### Finding the strain along [010] under uniaxial stress that gives Nb2PdSe3S3 (Cm) a chosen uniaxial stress

For Nb2PdSe3S3 (Cm), we search for the strain along [010] under uniaxial stress at which the uniaxial stress equals −1.65 GPa within 0.20 GPa. All runs use PBE+D3(BJ) in VASP. Only -1.6, -0.8, +0.8 and +1.6 % are available as settings for the runs.

We start at +1.6 % and obtain 2.51 GPa. The current result is too high. We use the fact that more stretching needs more tensile stress and choose +0.8 % as the next setting. This run gives 1.26 GPa. A linear estimate puts the target at about −1.06 %. The closest available setting is −0.8 %, which yields −1.23 GPa. The last step went the right way but not far enough, so we go on to −1.6 %. It gives −2.41 GPa. The search ends without a match. Settings −1.6 % and −0.8 % lie next to each other and enclose the target −1.65 GPa, yet both miss the tolerance. We report −0.8 % as the closest, at −1.23 GPa, and estimate by linear interpolation that the target corresponds to about −1.08 %.